The target for NbFeSb (half-Heusler) is a minimum direct gap of 2.094 eV, within 0.006 eV. The setting to find is the pressure, and HSE06 calculations in PySCF 2.15.1 are used for it. All structures had been relaxed with PBEsol before these calculations. The available settings are 0, 3, 6 and 12 GPa, and no others.

At 0 GPa, the result is 2.029 eV. Too low on the first run, at the edge of the range. Only one direction is left to search. With 6 GPa, the result is 2.090 eV. That is within the tolerance, so the search stops here.